**A worked search: the maximum atomic spin moment of crystals of two elements**

In this example we had 13 crystals of two elements and wanted to find one with a maximum atomic spin moment of 3.379 μB, within 0.100 μB. We calculated the maximum atomic spin moment with PBEsol in Quantum ESPRESSO 7.5, one candidate at a time. All structures had been relaxed with PBE before we ran the calculations described here.

For each candidate, the density of states near the Fermi level was available from earlier calculations, and we gathered these values into the table below.

```
candidate    structure  DOS within 0.2 eV of the Fermi level (states/eV per atom)
FeB               Cmcm                                                        0.8
CrSe         NiAs type                                                        0.6
CoAg             P-3m1                                                        0.6
TiS        zinc blende                                                        1.4
Ni3Pd2            R-3m                                                        1.7
VAu4              I4/m                                                        1.0
CrAu4             I4/m                                                        0.5
Fe5Co3            Cmmm                                                        0.6
Ni3Pt            P-6m2                                                        2.0
La2Co3            Cmce                                                        1.0
CoIr         NiAs type                                                        1.4
FePd3       Cu3Au type                                                        0.8
Ni5Au3          I4/mmm                                                        1.6
```

Our choice was guided by earlier results for crystals of two elements. In those, a higher density of states near the Fermi level had mostly come with a smaller maximum atomic spin moment.

The first candidate was TiS, and its maximum atomic spin moment came out as 0.455 μB.

The result was below the target. We therefore picked CrAu4, with a lower density of states near the Fermi level of 0.5 states/eV per atom, and got 3.537 μB.

Too high. We moved to a crystal with a higher density of states near the Fermi level and chose CrSe, at 0.6 states/eV per atom. Its result was 3.445 μB.

The value lay within the tolerance, so this crystal was the one, and the search was complete after three runs.